For Sr2TiSnO6 (P4/mmm), we search for the pressure that brings the mean nearest-neighbour distance to 2.092 Å, accepting any result within 0.001 Å. All runs use PET-OMAD-S in UPET. Runs are available at 0, 2, 4 and 8 GPa and at no other settings.

The search opens with a run at 0 GPa, which gives 2.120 Å. The value obtained so far is too high. Since pressure usually brings the atoms closer together, the next run uses 4 GPa, which gives 2.105 Å. The linear estimate from the last two runs is about 7.5 GPa. The nearest setting we can use is 8 GPa, and it gives 2.091 Å. The result is close enough to the target of 2.092 Å, and no further runs are needed.